Among 11 films with (11-20) faces, the task is to find a crystal whose ionisation energy is 5.835 eV to within 0.040 eV. The ionisation energy is calculated with PBEsol+D3, in GPAW, candidate by candidate. All structures were relaxed with r2SCAN before these calculations.

Below is the band gap of each candidate, taken from earlier calculations.

| candidate | crystal structure | film | band gap (eV) |
|---|---|---|---|
| NaInSe2(11-20) | R-3m | 9.9 Å | 0.98 |
| Al2GaN3(11-20) | P-3m1 | 5.8 Å | 0.27 |
| Al2GaAs3(11-20) | P3m1 | 6.0 Å | 0.34 |
| GaAgO2(11-20) | R-3m | 9.0 Å | 0.69 |
| MgCd2Te2Se(11-20) | P3m1 | 4.5 Å | 2.48 |
| MgBeHgS3(11-20) | P3m1 | 7.7 Å | 1.94 |
| Al2InBP4(11-20) | P3m1 | 9.4 Å | 0.92 |
| ZnHgTeS(11-20) | P3m1 | 8.6 Å | 1.21 |
| GaInS3(11-20) | R3c | 9.5 Å | 1.03 |
| AlP(11-20) | wurtzite | 9.7 Å | 1.86 |
| GaInP2(11-20) | P3m1 | 4.0 Å | 1.86 |

Among films with (11-20) faces, a larger band gap has mostly gone with a higher ionisation energy in earlier results. The choice follows this.

Starting with GaAgO2(11-20), the calculated ionisation energy is 5.255 eV.

That is too low. The next candidate has a larger band gap: AlP(11-20) (1.86 eV), which gives 5.782 eV.

A linear estimate from the last two results places the target near a band gap of 1.98 eV. The closest remaining candidate is MgBeHgS3(11-20), at 1.94 eV, which gives 5.849 eV.

The result is close enough to the target, and the search among crystals stops here.